Which pressure brings the lattice parameter c of GeO2 (rutile) to its target value

Using PBE+D3 in CP2K, we searched for the pressure that brings the lattice parameter c of GeO2 (rutile) to 2.914 Å, with a tolerance of 0.001 Å. Only the settings 0, 2.5, 5, 7.5 and 10 GPa were available for runs, and no values between them have been computed.

The search opened with a run at 10 GPa, which gave 2.892 Å. Since pressure usually shortens the lattice parameters, and the value found so far was too low, the search shifted to 5 GPa, where the result was 2.903 Å. A linear estimate from the latest two points places the target at roughly 0.0 GPa, and the run at the nearest setting, 0 GPa, returned 2.914 Å. This lies within the tolerance, so the search ended here after three runs.